Our question concerns Al4NiCu2Pt (Pmmm): for which biaxial strain in the (001) plane is its density equal to 7.850 g/cm³, within a tolerance of 0.001 g/cm³? We answer it by calculation, using VASP with PBEsol. It should be kept in mind that runs are possible at -2, -1, 0, +1 and +2 % and at no other settings.

To begin with, we try 0 %, and the result is 7.813 g/cm³. The current value is too low. From physics we expect the following: stretching a crystal usually lowers its density. Following this, we continue with -2 % and obtain 7.853 g/cm³. The runs at -2 % and 0 % lie on either side of the target. We therefore choose -1 %, which lies between them, and obtain 7.850 g/cm³. The result meets the target of 7.850 g/cm³ within the tolerance, and no further runs are needed.